**Picking from crystals that contain magnesium the crystal closest to a target Young's modulus**

We look among 10 crystals that contain magnesium for one whose Young's modulus is 256.98 GPa, to within 8.00 GPa. Each candidate is calculated separately with r2SCAN in the unnamed plane-wave code. Known volumes per atom of the candidates, from earlier calculations:

\begin{tabular}{lr}
\hline
candidate & volume per atom (Å³) \\
\hline
MgSn2As2 (R-3m) & 24.1 \\
MgGa2O4 (Imma) & 10.1 \\
MgZnO2 (P4/mmm) & 9.5 \\
Mg3ZnO4 (Pm-3m) & 9.4 \\
MgIn4HgS8 (F-43m) & 23.0 \\
CaMgTi2P4 (P4/mmm) & 18.0 \\
MgTe (R3m) & 33.8 \\
MgZr2BrN3 (P4/mmm) & 14.4 \\
MgTe (NiAs type) & 26.3 \\
MgHfN2 (P3m1) & 12.4 \\
\hline
\end{tabular}

Earlier results for crystals that contain magnesium show that those with a larger volume per atom mostly have a lower Young's modulus. That guides the choice here. The first crystal calculated is CaMgTi2P4. Result: 141.99 GPa. Below target. Next is Mg3ZnO4, with a smaller volume per atom of 9.4 Å³. Result: 289.44 GPa. A straight line through the last two results puts the target at a volume per atom of about 11.3 Å³. Of the candidates left, MgHfN2 comes nearest, at 12.4 Å³, and gives 200.23 GPa. Linear estimate from the last two results: a volume per atom of about 10.5 Å³. The closest remaining candidate is MgGa2O4 (10.1 Å³). Result: 259.45 GPa. That fits, so the search stops with this crystal after four runs.